We search among 10 crystals that contain potassium for one with a Debye temperature of 132.82 K within 8.00 K, computing one candidate at a time with r2SCAN in VASP 6.6.1. The candidates and their known mean atomic mass are:

\begin{tabular}{lrr}
\hline
candidate & structure & mean atomic mass (u) \\
\hline
K2ReI6 & Fm-3m & 114 \\
KBr & rock salt & 60 \\
KSn2AsBr2 & P-6m2 & 85 \\
KI & rock salt & 83 \\
KPbCl3 & cubic perovskite & 71 \\
KLaZr2O6 & P4/mmm & 46 \\
KCl & rock salt & 37 \\
KTlCl2 & P-3m1 & 79 \\
KCoF3 & cubic perovskite & 31 \\
KF & rock salt & 29 \\
\hline
\end{tabular}

Among crystals that contain potassium, a higher mean atomic mass has mostly gone together with a lower Debye temperature in earlier results, and the search makes use of this.

1. The first candidate is KF, and its Debye temperature comes out as 334.25 K.
2. Since the result is too high, we go to a higher mean atomic mass: KPbCl3, at 71 u, gives 167.81 K.
3. A linear estimate from the last two results places the target near a mean atomic mass of 80 u. We take KTlCl2, the closest remaining candidate at 79 u, and obtain 146.47 K.
4. To lower the result, we pick KI, whose mean atomic mass is higher at 83 u. The calculation gives 136.85 K.

The value meets the target of 132.82 K within the tolerance, so this crystal is the one we want.